Screening crystals of three elements for a chosen maximum zone-centre phonon frequency without LO shift

Among 11 crystals of three elements, I searched for one with a maximum zone-centre phonon frequency without LO shift within 30.00 cm⁻¹ of 214.28 cm⁻¹, calculating the candidates one at a time with PET-OMat-S in UPET. Earlier calculations give the volume per atom of all candidates, as listed below.

```
candidate  structure  volume per atom (Å³)
Ca2GeSn         Amm2                  28.1
MnIrB4          Pmm2                   8.6
CoAg2Sn       P4/nmm                  17.0
B4PN3           Amm2                   7.4
SiSnPb            Cm                  32.5
CaMnO3           R-3                  12.0
ZnGeN2          Ima2                  13.8
Ga5As4N          R3m                  21.3
TiNb2N3       P4/mmm                  10.6
VNiAg           Imm2                  13.8
AlFe6Si         R-3m                  11.3
```

For crystals of three elements, earlier results indicate that a larger volume per atom mostly goes with a smaller value of maximum zone-centre phonon frequency without LO shift, and I chose the candidates with this in mind. My first calculation was for AlFe6Si. The result is 370.72 cm⁻¹. Too high, so I looked for a larger volume per atom and took CoAg2Sn (17.0 Å³). The result is 213.84 cm⁻¹. I therefore take this crystal as the answer to the search, after two runs in total.